A search over pressure for a target lattice parameter c in Au5Sn (R32)

This protocol describes a search for the pressure at which the lattice parameter c of Au5Sn (R32) equals 14.0229 Å within 0.0200 Å. All runs use PBEsol in the unnamed code. In this protocol, the allowed settings are fixed to 0, 5, 10, 15 and 20 GPa. Intermediate settings cannot be run.

The starting point is 0 GPa, with a result of 14.3966 Å.

Known from physics: pressure usually shortens the lattice parameters. With the current value too high, the search moves to 5 GPa and obtains 14.2521 Å.

A straight line through the last two runs reaches the target at about 12.9 GPa. The nearest available setting is 15 GPa, which gives 14.0242 Å.

The target is reached within the tolerance after three runs, and the search is complete.